The question now is at which strain along [001] under uniaxial stress the isotopically pure lattice thermal conductivity at 300 K of MgO (rock salt) reaches 64 W/(m K), to within 1 W/(m K). I answer it with PET-MAD-S 1.6 calculations in UPET. The runs I have available cover -1, 0, +1 and +2 % and nothing in between.

My first calculation is at +1 %. It gives 58 W/(m K). This falls short of the target. To see which way the value moves, I add a run at −1 % and get 66 W/(m K). One result at −1 % and one at +1 % enclose the target. The run at 0 %, between the two, gives 63 W/(m K). This is close enough to the target of 64 W/(m K), and the search ends after three runs. An interpolation between the runs puts the exact value of 64 W/(m K) at about −0.33 %.

The table below lists all the runs I have just described, in the order in which I made them.

```
strain (%)  lattice thermal conductivity at 300 K, single isotopes (W/(m K))
1                                                                         58
−1                                                                        66
0                                                                         63
```